## Screening crystals of four elements for a target minimum direct gap

Among 10 crystals of four elements, I look for one with a minimum direct gap of 4.481 eV, within 0.200 eV, calculating one candidate at a time with r2SCAN+rVV10 in VASP. These values use structures that I first relax with PBE.

For each candidate, the mean atomic mass is already known. The table gives it.

| candidate | mean atomic mass (u) |
|---|---|
| TiSnPb2O6 (Fm-3m) | 68 |
| Sr2TiSnO6 (C2/m) | 44 |
| NaLuBiI (P4/mmm) | 133 |
| Rb2Mg2BiSb (P4mm) | 92 |
| SrCuBiS3 (Cmcm) | 76 |
| Ba2TiSi2O8 (P4bm) | 39 |
| LaYTa2O8 (P2) | 60 |
| NaLaBiI (P4/mmm) | 124 |
| LuAlGa2O6 (R3) | 44 |
| SrZr2PbO6 (Amm2) | 57 |

Earlier results for crystals of four elements show that those with a higher mean atomic mass mostly have a smaller minimum direct gap, and I use that to guide the choice.

For NaLaBiI, the first candidate, the minimum direct gap comes out at 0.210 eV. Too low, so I move to a lower mean atomic mass. Ba2TiSi2O8 has 39 u and comes out at 4.350 eV. This meets the target 4.481 eV within the tolerance, and the search ends with this crystal.